# Reaching a chosen minimum direct gap in GaCuSe2 (I-42d) by adjusting biaxial strain in the (001) plane

Our aim is to tune the biaxial strain in the (001) plane until the minimum direct gap of GaCuSe2 (I-42d) equals 0.46 eV within 0.01 eV, with every step computed using r2SCAN in VASP. For this question we are restricted to runs at -1.2, 0, +1.2 and +2.4 %.

At 0 %, the initial run gives a value of 0.56 eV.

So far the value is above the target. To learn which way to go, we make a second run at +2.4 %, and it returns 0.46 eV. The result is close enough to the target value of 0.46 eV to fall within the tolerance, and the search is complete after two runs.